Screening crystals that contain magnesium for a target minimum direct gap

This example shows how to search 9 crystals that contain magnesium for a minimum direct gap of 2.5 eV, to within 0.1 eV, by calculating the minimum direct gap of one candidate at a time with MS2 in VASP 6.6.1. The crystal structures used here had already been relaxed with PBE, which is a different method.

We can make use of the mean atomic mass, which is known for every candidate and given in this table.

```
candidate    structure  mean atomic mass (u)
MgZn2CdO4         Amm2                  41.4
Mg5HgO6           P2/m                  34.8
MgZn5Cd2Se8       P3m1                  75.5
MgZrAl2O6          R32                  26.5
MgF2              Pnma                  20.8
Mg2Zn4SeS5        P3m1                  45.8
MgGeN2            Ima2                  31.2
MgGeO3          I4/mcm                  29.0
Mg5ZnO6           P2/m                  23.6
```

We can use earlier results for crystals that contain magnesium here: those with a higher mean atomic mass mostly have a smaller minimum direct gap, so this guides the choice.

1. First, MgZrAl2O6: the calculation gives 4.0 eV.
2. The result is above the target, so the next candidate should have a higher mean atomic mass. We choose MgZn2CdO4, with 41.4 u, and get 0.8 eV.
3. Fitting a straight line to the last two results, we expect the target near a mean atomic mass of 33.5 u. We try Mg5HgO6, the nearest remaining candidate at 34.8 u, and get 1.6 eV.
4. Using a linear estimate from the last two results, the target should lie at a mean atomic mass of about 27.4 u. The nearest candidate left is MgGeO3, at 29.0 u, which gives 2.5 eV.

This is within the tolerance, so this crystal is the one we were looking for.